The task is to pick out, from 16 crystals that contain lead, one that has a Debye temperature of 347 K within 10 K. We calculate the Debye temperature for a single candidate at a time with PBEsol, run in the unnamed code. For each candidate the mean atomic mass is known in advance, as the following table shows.

| candidate | mean atomic mass (u) |
|---|---|
| ZrTiPb2O6 (R3m) | 64.9 |
| SrAl3Ge3Pb2H3 (R3) | 67.0 |
| SnPb6Se7 (R-3m) | 136.8 |
| HfTiPb2N4 (Pmc2_1) | 87.1 |
| Ba2ZrPbO6 (Fm-3m) | 66.9 |
| Ba4PbO5 (I4/m) | 83.7 |
| Pb8Te4Se3S (I4/mmm) | 152.3 |
| HgPbSeS (P4/mmm) | 129.7 |
| Cs2GePbI6 (Fm-3m) | 130.7 |
| SrPbO2 (P-3m1) | 81.7 |
| Ba2ZrPbO6 (P4/mmm) | 66.9 |
| Si4PbC5 (I-4m2) | 38.0 |
| CdPbSeS (P4/mmm) | 107.7 |
| SrPb3O4 (Pm-3m) | 96.7 |
| ZnPbSeS (P4/mmm) | 95.9 |
| NaLaPb2O6 (P4/mmm) | 67.2 |

A helpful pattern comes from earlier results for crystals that contain lead: when the mean atomic mass is higher, the Debye temperature is mostly lower. We use this to decide where to look.

We begin with HgPbSeS, whose Debye temperature comes out as 187 K.

That falls short of the target, so we move to a lower mean atomic mass and calculate SrPb3O4 (96.7 u). The result is 279 K.

From a linear estimate based on the last two results, the target lies at a mean atomic mass of about 72.3 u. Among those left, NaLaPb2O6 is nearest (67.2 u) and gives 344 K.

That is close enough to 347 K, which makes this crystal the one we wanted. We needed three runs to find it.